We run the unnamed code with PBE+D3(BJ) at several values of the isotropic strain until the width of the top valence band of SnSe2 (CdI2 type) lies within 0.1 eV of 1.2 eV. Runs are possible only at -3.35, 0, +2.85 and +5.32 %, and the search therefore stays within this set.

We begin with a run at 0 %. It gives 2.0 eV. This is too high, and one run does not show which way to go, so we make a second run at +2.85 %. It gives 1.5 eV. The last two runs define a line that meets the target at roughly +4.6 %. We take the nearest setting, +5.32 %, and get 1.2 eV. The result meets the target of 1.2 eV within the tolerance, so the search stops here.